We sought the biaxial strain in the (0001) plane at which the density of states near the Fermi level of ZnRuP2 (R3m) reaches 0.82 states/eV per atom, within 0.01 states/eV per atom, using AM05 calculations in VASP. Structural relaxation had been carried out with PBEsol before the present calculations. Runs are available at 0, +0.8, +1.6 and +2.4 % and at no other settings.

A calculation at 0 % gives a value of 0.71 states/eV per atom. Since the first run was made at an extreme setting and the value obtained was too low, the remaining settings all lie on one side. Of these, +0.8 % is the next, and it gives 0.74 states/eV per atom. A straight line through the last two runs reaches the target at about +2.93 %. The nearest available setting is +2.4 %, which gives 0.82 states/eV per atom. This meets the target within the tolerance, and the search is therefore complete.